## Searching crystals of space group Cm for a target minimum optical phonon frequency

Among 10 crystals of space group Cm, we want one whose minimum optical phonon frequency is 45.55 cm⁻¹, within 2.00 cm⁻¹. The minimum optical phonon frequency is calculated for each candidate in turn, with PET-OMAD-S in UPET 0.3.1. From earlier calculations, the candidates have the following values of mean nearest-neighbour distance:

| candidate | mean nearest-neighbour distance (Å) |
|---|---|
| TaW3CN3 | 1.981 |
| Si9GeC2 | 2.071 |
| W5Mo2C7 | 2.184 |
| Y2AlGa3N6 | 1.974 |
| Al2Ga2InSb5 | 2.668 |
| Al5AsP4 | 2.375 |
| Al2In3SbAs4 | 2.545 |
| Ta5VN6 | 2.061 |
| Al5SbAs3P | 2.444 |
| Ga8Sb3As5 | 2.486 |

Within crystals of space group Cm, the minimum optical phonon frequency is mostly lower when the mean nearest-neighbour distance is larger, based on earlier results. We lean on that here.

Starting with Ta5VN6, we get a minimum optical phonon frequency of 153.46 cm⁻¹. Since the value is too high, we try Al2Ga2InSb5, which has a larger mean nearest-neighbour distance of 2.668 Å. Result: 40.53 cm⁻¹. Below target, so on to Al2In3SbAs4, where the mean nearest-neighbour distance is smaller (2.545 Å). It gives 44.69 cm⁻¹. The search is done, since this crystal is the match. Total: three runs.